The task is to find the pressure at which Co2CuBiO4 (C2/m) has a lattice parameter b of 2.841 Å, within 0.004 Å. The calculations use LDA in CP2K 2026.2. Runs are possible only at 0, 5, 10, 15 and 20 GPa.

At 5 GPa, the first calculation gives 2.881 Å. So far the value is too high. It is known that pressure usually shortens the lattice parameters. This points to 15 GPa as the next setting. The result is 2.843 Å. The result is close enough to the target. No further runs are needed.